## The mean nearest-neighbour distance of crystals of space group Pnma and the selection of a candidate

In this section, 10 crystals of space group Pnma were searched for one with a mean nearest-neighbour distance of 2.50 Å to within 0.02 Å. The runs were made one after another with PBE+D3(BJ) in VASP.

For every candidate, the mean atomic mass had been known beforehand. The values are given below.

```
candidate	mean atomic mass (u)
AsSI	77.96
Sb2Se3	96.09
As2Se3	77.35
P2Se3	59.77
CuPS2	39.66
BiSeBr	122.62
ScSbSe3	80.73
Bi2Se3	130.97
CuSbSe2	85.81
GaSbSe3	85.68
```

Previous results had indicated that, among crystals of space group Pnma, a higher mean atomic mass usually meant a larger mean nearest-neighbour distance, and candidates were chosen with this in view.

Starting with Sb2Se3, the calculation gave 2.69 Å.

Since the result was too high, the search moved to AsSI, a crystal with a lower mean atomic mass of 77.96 u. Its value was 2.51 Å.

With this, the crystal in question had been found, and the search concluded.